I tried to determine the strain along [001] under uniaxial stress at which MnFeNi6 (P4/mmm) reaches a mean nearest-neighbour distance of 2.498 Å, allowing a deviation of 0.001 Å. All runs were done with MEAM in LAMMPS. The settings available to me were 0, +1.2, +2.4 and +3.6 %, and no others.

The first calculation was at 0 %, and the result was 2.510 Å. Since I had started at one end of the range and the result was too high, I could only move in one direction. I chose +1.2 % next, and it gave 2.508 Å.

To go further in the same direction, I ran +3.6 % next and obtained 2.488 Å. A linear estimate from the last two runs put the target at about +2.4 %. I could not use that value exactly, so I ran +2.4 % instead and obtained 2.497 Å. Since this lies within the tolerance, I took it as the final result and stopped.

All of the runs from this section are summarised below in the order they were made.

| strain (%) | mean nearest-neighbour distance (Å) |
|---|---|
| 0 | 2.510 |
| 1.2 | 2.508 |
| 3.6 | 2.488 |
| 2.4 | 2.497 |